At what share of Pt replaced by Au does the Young's modulus of Pt (fcc) reach 57.07 GPa, within 4.00 GPa? Calculations with MACE-MPA-0 in MACE 0.3.16 answer this. Only 0, 25, 50, 75 and 100 % are open to calculation.

We start at 0 % and get 138.23 GPa. The value from the first run is too high. That run used an extreme setting, so every remaining setting lies on one side. We try 25 % next and get 132.87 GPa. The step helped but fell short. Continuing to 50 % gives 109.08 GPa. The value moved toward the target but did not reach it. A run further on, at 75 %, gives 89.38 GPa. The last step went the right way, but not far enough. We go further, to 100 %, and get 55.76 GPa. This is within the tolerance. The search ends. By interpolation, the exact target of 57.07 GPa lies at about 99.0 %.

The runs, in the order they were carried out, are collected here.

\begin{tabular}{lr}
\hline
share replaced (\%) & Young's modulus (GPa) \\
\hline
0 & 138.23 \\
25 & 132.87 \\
50 & 109.08 \\
75 & 89.38 \\
100 & 55.76 \\
\hline
\end{tabular}